Among 13 point defects in crystals that contain phosphorus, we seek one whose substitution energy is 2.6 eV, within 0.1 eV. Calculations with HSE06 in the unnamed code check the candidates one at a time. Earlier calculations supply one number per candidate: its change in volume per atom. The table gives these numbers.

| candidate | crystal structure | defect | change in volume (%) |
|---|---|---|---|
| In3AgP2Se2 | P-4m2 | Tl-doped, cell of 32 atoms | 0.4 |
| MoP | WC type | Pb-doped, cell of 36 atoms | 3.4 |
| Ba2MgP2 | Ibam | O-doped, cell of 30 atoms | −2.4 |
| Sc7P3 | P6_3mc | Nb-doped, cell of 40 atoms | −1.0 |
| In3AgP2Te2 | P-4m2 | Ge-doped, cell of 32 atoms | 0.5 |
| In4CdP4S | R3m | Ge-doped, cell of 40 atoms | −0.5 |
| GaPt5P | P4/mmm | Ag-doped, cell of 28 atoms | 0.8 |
| AlP | NiAs type | Sn-doped, cell of 72 atoms | 0.9 |
| Ca3As2P | P-62m | Sc-doped, cell of 36 atoms | −1.6 |
| CdSiP2 | I-42d | Ni-doped, cell of 40 atoms | −2.2 |
| BP | wurtzite | Sb-doped, cell of 72 atoms | 1.3 |
| Sc2BiP | P6_3/mmc | Sb-doped, cell of 32 atoms | −0.3 |
| Ti2SbP | P6_3/mmc | Ge-doped, cell of 32 atoms | −1.1 |

Earlier results give a useful hint, at least for point defects in crystals that contain phosphorus. The changes in volume per atom and substitution energies mostly move together. So a candidate with a larger change in volume per atom likely has a higher substitution energy. Sb-doped Sc2BiP comes first. It gives −0.6 eV. To bring the value up, we need a larger change in volume per atom. Pb-doped MoP has 3.4 % and gives 6.6 eV. Fitting a straight line to the last two results gives a change in volume per atom of about 1.3 %. So Sb-doped BP is next, at 1.3 %. Its result is 2.6 eV. The result is within the tolerance of the target value. This crystal is the answer.